Task: find which of 9 crystals with the zinc-blende structure has a melting point of 1603.40 K, within 30.00 K. Melting point is calculated one candidate at a time with r2SCAN in VASP 6.6.1. Melting points come from a machine-learned potential, with a correction to r2SCAN.

The candidates and their bulk moduli, from earlier calculations:

| candidate | bulk modulus (GPa) |
|---|---|
| HgTe | 40.00 |
| AlP | 90.91 |
| ZnSe | 64.68 |
| AlAs | 76.63 |
| GaP | 89.58 |
| MgTe | 37.87 |
| AlSb | 55.93 |
| InAs | 57.27 |
| CdS | 61.25 |

In earlier results for crystals with the zinc-blende structure, the bulk modulus and the melting point mostly rise together. A candidate with a higher bulk modulus is therefore expected to have a higher melting point. The search starts with AlP: melting point is 2243.59 K. CdS follows, chosen for its lower bulk modulus of 61.25 GPa. Result: 1514.83 K. From a straight line through the last two points, the target lies at a bulk modulus of roughly 64.85 GPa. ZnSe, with 64.68 GPa, comes closest and gives 1603.76 K. The target is met within the tolerance, and this crystal ends the search.